Goal: a strain normal to the plane of 1.44 % (within 0.20 %) for ScIn3N4 (P3m1), reached by changing the biaxial strain in the (0001) plane. Calculations were done with PBEsol in VASP. Only the settings -1.6, -0.8, +0.8 and +1.6 % were available for the runs.

A first run was made at -0.8 % and gave 0.80 %. Because a crystal that is stretched in a plane usually gets thinner across it and the last result was too low, the next setting followed directly: -1.6 %. Its run gave 1.56 %. This was within the tolerance, so the search ended after two runs. Interpolating between the runs put the exact value of 1.44 % at about -1.474 %.